We look for the pressure at which NiRu3 (Pmmm) has a density of 12.12 g/cm³. A deviation of up to 0.01 g/cm³ is accepted. The calculations use PBEsol in GPAW 26.7.0. Runs can be carried out at 0, 2.5, 5 and 7.5 GPa and at no other settings.

The first run is at 0 GPa. It gives 11.85 g/cm³.

The current value is too low. From physics, pressure raises the density. The search therefore moves to 5 GPa. This run gives 12.03 g/cm³.

The last two runs define a straight line. That line meets the target at about 7.5 GPa. The next run is at the nearest available setting, 7.5 GPa, and gives 12.12 g/cm³.

This value is close enough to 12.12 g/cm³. The search ends after three runs.